Determination of the share of Ge replaced by Si that yields a target volume per atom in ZnGeAs2 (Ama2)

We determine the share of Ge replaced by Si at which the volume per atom of ZnGeAs2 (Ama2) reaches 22.797 Å³ to within 0.060 Å³, using SevenNet-l3i5 calculations performed with SevenNet 0.13.0. In the present work, only the settings 0, 25, 50, 75 and 100 % were accessible to calculation.

At 100 %, the first result is 22.491 Å³. A result that is too low at the outermost setting leaves only one direction open. The subsequent run therefore used 75 %, for which the value was 22.796 Å³. This value lies within the tolerance, and the search therefore ends after two runs.